Which of 8 crystals of space group R-3m that contain oxygen has a band gap of 0.9 eV, within 0.1 eV? Candidates are calculated one at a time with r2SCAN+D4 in VASP 6.6.1.

Values of the mean nearest-neighbour distance from earlier calculations are available for the candidates and are summarised below.

<table>
<tr><th>candidate</th><th>mean nearest-neighbour distance (Å)</th></tr>
<tr><td>LiAlO2</td><td>1.95</td></tr>
<tr><td>Zn2Al3GaO8</td><td>1.92</td></tr>
<tr><td>AgBiO2</td><td>2.14</td></tr>
<tr><td>GaAgO2</td><td>2.02</td></tr>
<tr><td>MgZnO2</td><td>2.10</td></tr>
<tr><td>Zn2GaIn3O8</td><td>2.04</td></tr>
<tr><td>Tl2O</td><td>2.54</td></tr>
<tr><td>InAgO2</td><td>2.10</td></tr>
</table>

The choice was guided by earlier results for crystals of space group R-3m that contain oxygen, in which a larger mean nearest-neighbour distance mostly comes with a smaller band gap.

1. The first candidate is LiAlO2, with a band gap of 7.6 eV.
2. The value exceeds the target. Next is Tl2O, whose mean nearest-neighbour distance is larger, at 2.54 Å. The result is 0.9 eV.

This is the crystal being searched for, and the search ends after two runs.